## Crystal selection by band gap among crystals that contain gallium

Objective: identify which of 13 crystals that contain gallium has a band gap of 0.70 eV, within 0.09 eV. The band gap is calculated for one candidate at a time with PBE in Quantum ESPRESSO 7.5. Structural relaxation was performed separately, with PBEsol. The following table gives the mean atomic mass of every candidate, which is available in advance.

| candidate | structure | mean atomic mass (u) |
|---|---|---|
| Ga5Sb4P | I-4 | 86.7 |
| ScAl2Ga2N5 | R3m | 30.8 |
| Al2Ga5As6P | R3m | 63.1 |
| AlGa2InP4 | Pm | 50.6 |
| Ga4InSbAs4 | R3m | 81.5 |
| GaIn4Sb2P3 | R3m | 86.5 |
| Al2GaIn4P7 | R3m | 57.1 |
| Ga3AlAs4 | Pm | 67.0 |
| GaIn2P3 | Imm2 | 65.4 |
| Sc2GaN3 | P3m1 | 33.6 |
| V3Ga3N8 | Pm | 33.9 |
| Ga3AsPN | P3m1 | 54.8 |
| Ga2In5SbAs6 | R3m | 91.8 |

Selection rule, valid for crystals that contain gallium: a higher mean atomic mass mostly indicates a smaller band gap, according to earlier results. Run 1, GaIn2P3: 0.88 eV. Above target. Selecting a higher mean atomic mass: Ga3AlAs4, mean atomic mass 67.0 u, result 0.76 eV. The search is complete: the crystal sought has been identified after two runs.